**Share of N replaced by C as a means of fixing the lattice parameter a of TaN (WC type)**

Aim: to find the share of N replaced by C at which the lattice parameter a of TaN (WC type) reaches 2.9740 Å, within 0.0040 Å. Method: MACE-MPA-0 calculations in MACE 0.3.16. Calculations can be carried out at the following settings only: 0, 33.3, 66.7 and 100 %.

The first run is made at 100 % and gives 3.0463 Å. The first run used an end setting of the range and its result was too high, so only settings on one side remain. The next is 66.7 %, which gives 3.0319 Å. The step went in the right direction but not far enough, so the next run is at 0 %, further on. It gives 2.9740 Å. This meets the target of 2.9740 Å within the tolerance, and the search stops here.